This search looks for the biaxial strain in the (001) plane that brings the mean nearest-neighbour distance of SiSn3C4 (P-43m) to 2.022 Å (tolerance 0.001 Å). Calculations use PBEsol in VASP. The available settings are limited to -0.75, 0, +0.75 and +1.5 %, and the answer must be sought among these.

Run 1 at +1.5 % gives 2.029 Å.

The value so far is too high. Since stretching a crystal usually moves its atoms apart, the next run uses +0.75 %, which gives 2.024 Å.

Good direction, too small a step. Going further to 0 % gives 2.018 Å.

The target of 2.022 Å falls between the results for 0 % and +0.75 %, two neighbouring settings, but neither is within the tolerance. The closest is +0.75 %, at 2.024 Å. A straight line between the two results reaches 2.022 Å at about +0.50 %.